I looked for the pressure that brings the Fermi velocity of V (bcc) to 4.314 ×10⁵ m/s, within 0.010 ×10⁵ m/s, using LDA in Elk and trying one setting after another. I should add that the structures used here had already been relaxed with PBEsol. Runs are possible only at 0, 3, 6 and 12 GPa, so that is the set of settings to choose from.

To begin with I tried 6 GPa, which gave 4.192 ×10⁵ m/s. Since the result was too low and one point alone gives no direction, I added a run at 12 GPa, which came out at 4.316 ×10⁵ m/s.

Since this lies within the tolerance, the search was complete after two runs. Interpolating between the runs, exactly 4.314 ×10⁵ m/s would be reached at about 11.90 GPa.